For Sc2InN3 (P4/mmm), the share of Sc replaced by Y is varied until the volume per atom equals 13.907 Å³ within 0.100 Å³. Each run is an r2SCAN+rVV10 calculation in the unnamed code. Runs are available only at the following settings: 0, 12.5, 62.5, 87.5 and 100 %.

The search starts at 87.5 %, which gives 13.697 Å³. The result is below the target. A second run at 12.5 % is needed to see which way to go, and it gives 12.033 Å³.

By a linear estimate, the target lies at about 97 %. Running at the nearest available setting, 100 %, gives 13.959 Å³. The target of 13.907 Å³ is met within tolerance, and the search stops here.